# Finding the pressure that gives Zn4SeS3 (P-43m) a chosen density

For Zn4SeS3 (P-43m), we search for the pressure that gives a density of 5.0 g/cm³, within 0.1 g/cm³, using SevenNet-0+D3(BJ) as implemented in SevenNet. We compute this quantity only at 0, 5, 10 and 15 GPa.

At 0 GPa, the calculation yields 4.5 g/cm³.

With the current value too low, we turn to 5 GPa, because pressure raises the density. This run yields 4.8 g/cm³.

A linear estimate from the last two runs puts the target near 8.3 GPa, so we run at 10 GPa, the closest available setting, and obtain 5.0 g/cm³.

The result meets the tolerance, and no further runs are needed.